Which biaxial strain in the (001) plane gives SrTiO3 (cubic perovskite) a mean nearest-neighbour distance of 2.1319 Å, within 0.0004 Å? To find out, we ran rigid-ion Morse calculations in LAMMPS at several settings. The available settings for this search are 0, +1.5, +3 and +4.5 %, so the answer has to be taken from these alone.

The first run, at 0 %, gives 2.1238 Å. With the value too low, the choice of the next setting follows from the fact that stretching a crystal usually moves its atoms apart. Accordingly, +1.5 % is tried next, and it yields 2.1249 Å. Going further in the same direction, to +4.5 %, gives 2.1320 Å. The result is close enough to the target of 2.1319 Å, and the search stops after three runs. For reference, interpolation between the runs gives about +4.46 % as the setting for exactly 2.1319 Å.

The table below lists all runs described above, in the order in which they were made.

| strain (%) | mean nearest-neighbour distance (Å) |
|---|---|
| 0 | 2.1238 |
| 1.5 | 2.1249 |
| 4.5 | 2.1320 |